### Which of the crystals of space group I-42d has the band gap I was after

To find which of 11 crystals of space group I-42d reaches a band gap of 5.2 eV (within 0.1 eV), I ran HSE06 in VASP 6.6.1 on one candidate after another. The table below lists the volume per atom of every candidate, as known from earlier calculations.

| candidate | volume per atom (Å³) |
|---|---|
| CuBSe2 | 17.0 |
| CdSiP2 | 21.2 |
| GaCuTe2 | 27.6 |
| GaAuTe2 | 29.9 |
| KGaS2 | 25.4 |
| CdPbP2 | 26.8 |
| Mg2GeO4 | 12.1 |
| NaGaS2 | 23.1 |
| ZnPbP2 | 23.9 |
| GaAgTe2 | 30.8 |
| NaAlSe2 | 26.4 |

In earlier results for crystals of space group I-42d, the ones with a larger volume per atom mostly had a smaller band gap, which is what I used here.

1. I started with GaCuTe2, which gives 1.3 eV.
2. The value is too low, so CuBSe2 is tried next for its smaller volume per atom of 17.0 Å³. It gives 2.4 eV.
3. That is too low. The next candidate has a smaller volume per atom. It is Mg2GeO4, at 12.1 Å³, and it gives 5.2 eV.

That matches 5.2 eV, so this is the crystal I was after, found in three runs.